### Screening films with (10-10) faces by ionisation energy

The task is to find, among 14 films with (10-10) faces, a crystal whose ionisation energy is 3.045 eV to within 0.200 eV. I run r2SCAN calculations in the unnamed code for one candidate after another.

From earlier calculations I already know the band gap of each candidate:

\begin{tabular}{lrrr}
\hline
candidate & crystal structure & film & band gap (eV) \\
\hline
ZnO(10-10) & wurtzite & 11.4 Å & 1.29 \\
AlCuO2(10-10) & P6\_3/mmc & 4.9 Å & 1.74 \\
Mg2Zn3CdO6(10-10) & P31m & 5.0 Å & 2.28 \\
Ge(10-10) & P6\_3/mmc & 13.9 Å, H-capped & 0.84 \\
KBiS2(10-10) & R-3m & 4.8 Å & 0.78 \\
ScGaN2(10-10) & R-3m & 4.5 Å & 0.23 \\
MgTe(10-10) & NiAs type & 10.9 Å & 1.88 \\
Zn2CdHg3Se3S3(10-10) & P31m & 12.4 Å & 1.33 \\
LaYO3(10-10) & R32 & 5.2 Å & 2.70 \\
ThNa2F6(10-10) & P-62m & 5.2 Å & 7.05 \\
Ge3Sn(10-10) & P-3m1 & 7.2 Å, H-capped & 0.84 \\
MgCd5SeS5(10-10) & P31m & 12.4 Å & 2.27 \\
ZnSnF6(10-10) & R-3 & 7.6 Å & 3.00 \\
In6PN5(10-10) & P31m & 16.4 Å & 0.46 \\
\hline
\end{tabular}

Earlier results on films with (10-10) faces link a larger band gap to a higher ionisation energy in most cases, and I rely on that when picking candidates.

For Mg2Zn3CdO6(10-10), the first crystal I calculate, the result is 5.949 eV. That is too high, so I turn to a crystal with a smaller band gap: ScGaN2(10-10), whose band gap is 0.23 eV. It gives 3.015 eV. So this is the crystal the search was after, and I stop here.